At which biaxial strain in the (001) plane does Co2NiSn2S2 (C2/m) reach a net spin moment per atom of 0.126 μB, within 0.005 μB? I worked this out with PBE calculations in VASP 6.6.1. Keep in mind that the calculations can only be done at -2.25, -1.5, -0.75 and 0 %.

I started at 0 %, which gave 0.228 μB. After the first result came back too high at an end of the range, the search could only go one way. -1.5 % was next in line and returned 0.161 μB. From a linear estimate through the last two runs, the target should be at about -2.28 %. At -2.25 %, the nearest available setting, the result was 0.127 μB. That was close enough, so the search ended after three runs.